The search seeks, among 11 films that contain tellurium, one with an electron affinity of 4.030 eV to within 0.060 eV, calculating each candidate in turn with PBE+D3(BJ) in GPAW 26.7.0. Structures had previously been relaxed with PBE. Earlier calculations provide the band gap for every candidate, as shown below.

| candidate | crystal structure | film | band gap (eV) |
|---|---|---|---|
| ZnBeTeS(11-20) | R3m | 5.9 Å | 1.892 |
| ZnCdTe2(11-20) | P3m1 | 4.5 Å | 2.378 |
| ZnTe(110) | zinc blende | 8.7 Å | 1.747 |
| MgTe(10-10) | wurtzite | 8.0 Å | 2.498 |
| Mg2TeS(10-10) | – | 7 Å, S at the surface | 1.487 |
| Hg3TeSe2(010) | Imm2 | 13.6 Å | 0.253 |
| MgTe2(111) | Pa-3 | 12.3 Å | 0.682 |
| CdTe(11-20) | wurtzite | 9.4 Å | 1.637 |
| Cd3TeSeS(11-20) | P3m1 | 8.8 Å | 1.399 |
| MgCd2Te3(11-20) | P3m1 | 7.0 Å | 1.798 |
| Zn4TeS3(10-10) | – | 13 Å, Te at the surface | 0.758 |

Earlier results for films that contain tellurium show that those with a larger band gap mostly have a smaller electron affinity, which guides the choice of candidates.

The first calculation, of Hg3TeSe2(010), yields 4.890 eV. To lower the result, Cd3TeSeS(11-20), with a larger band gap of 1.399 eV, is calculated next: 4.215 eV. The last two results, joined by a straight line, point to a band gap near 1.713 eV. Among those left, ZnTe(110) at 1.747 eV is closest, and it gives 3.497 eV. From the last two results, a linear estimate gives a band gap of about 1.489 eV. The closest candidate left is Mg2TeS(10-10) (1.487 eV), which gives 4.163 eV. A straight line through the last two results puts the target at a band gap of about 1.539 eV. Of those left, CdTe(11-20) comes nearest (1.637 eV) and gives 3.783 eV. No untried candidate has a band gap between 1.487 eV and 1.637 eV, the interval in which the sought crystal is expected to lie according to the results so far and the rule guiding the search. The search therefore closed with Mg2TeS(10-10) as the closest case, at 4.163 eV.